This brief records a search among 12 films that contain indium for a surface energy of 0.45 J/m² (tolerance 0.03 J/m²). Each candidate is calculated in turn with UPET 0.3.1 at the PET-OMAD-S level. The table below lists the mean nearest-neighbour distance of each candidate, taken from previous calculations.

```
candidate         crystal structure    film  mean nearest-neighbour distance (Å)
AgInTe2(11-20)                  R3m   9.2 Å                               2.7371
InI(001)                       Cmcm   9.4 Å                               3.1676
InAu(110)                    P4/mmm  15.6 Å                               2.8864
In2Pt(110)             antifluorite   4.5 Å                               2.7067
AlGa3InP5(11-20)                R3m   7.8 Å                               2.3516
InBi(001)                    P4/nmm  14.7 Å                               3.0721
InAg(11-20)                    P3m1   4.7 Å                               2.7545
In3SbAs2(100)                 I-4m2   6.6 Å                               2.6711
AlGaInSb3(100)                 Imm2   6.6 Å                               2.6862
AlIn2Sb3(11-20)                P3m1   6.8 Å                               2.7356
Sc2InN3(10-10)                P-3m1  11.2 Å                               2.1229
AlIn4P5(100)                    I-4   9.3 Å                               2.4721
```

In earlier results for films that contain indium, the mean nearest-neighbour distance and the surface energy mostly move in opposite directions, so that a larger mean nearest-neighbour distance tends to accompany a lower surface energy. This informs the choice of candidate.

For the first candidate, In3SbAs2(100), the surface energy comes out as 0.50 J/m². The last value being too high, AlGaInSb3(100) follows, with a larger mean nearest-neighbour distance of 2.6862 Å. It returns 0.52 J/m². AlGaInSb3(100) does not follow the expected trend: its result lies further from the target. This shows that mean nearest-neighbour distance is not all that counts. The search continues. Since the value exceeds the target, the next candidate has a larger mean nearest-neighbour distance. This is In2Pt(110) (2.7067 Å), which yields 0.93 J/m². The result for In2Pt(110) moved away from the target, contrary to the rule of thumb, so mean nearest-neighbour distance is not all that matters. The search continues. Since the value exceeds the target, the next candidate has a larger mean nearest-neighbour distance. This is InAu(110) (2.8864 Å), which yields 0.46 J/m². This is the crystal that was sought, and the search ends here.